This search runs through 13 crystals that contain tellurium one at a time, calculating the formation energy with PBEsol in GPAW, until one gives -0.44 eV/atom within 0.05 eV/atom.

The following table gives the mean atomic mass of each candidate, known before the search.

```
candidate,structure,mean atomic mass (u)
KLiMgTe2,I-4m2,65.11
Be2HgTe2S,P3m1,84.31
GaInTe2,I222,109.94
GaGeSbTe4,I-4m2,110.64
Cd6TeSeS4,R3,84.11
Pd2TeSe3,P2_1,96.23
AlIn3Hg2Te8,C2,128.10
WTeO6,Cmmm,50.93
PtTe,R-3m,161.34
NaAlTeS,Pmm2,52.41
TlNi3Te3,P6_3/m,109.04
Zn4TeSeS2,I-42m,66.53
YCuTeO,P3m1,74.01
```

The choice of the next candidate follows a trend from earlier results for crystals that contain tellurium: where the mean atomic mass is higher, the formation energy is mostly higher as well.

For Be2HgTe2S, the first candidate, the formation energy is -0.30 eV/atom. Above target, so the next candidate is YCuTeO, with a lower mean atomic mass of 74.01 u. It gives -1.57 eV/atom. Fitting a straight line to the last two points places the target near a mean atomic mass of 83.17 u. Cd6TeSeS4, with 84.11 u, is nearest among those left and yields -0.57 eV/atom. No match was found in this search. Based on the computed values and the rule used to pick candidates, the crystal sought should have its mean atomic mass between 84.11 u and 84.31 u. The untried candidates all lie outside this range. Cd6TeSeS4 came closest, with -0.57 eV/atom.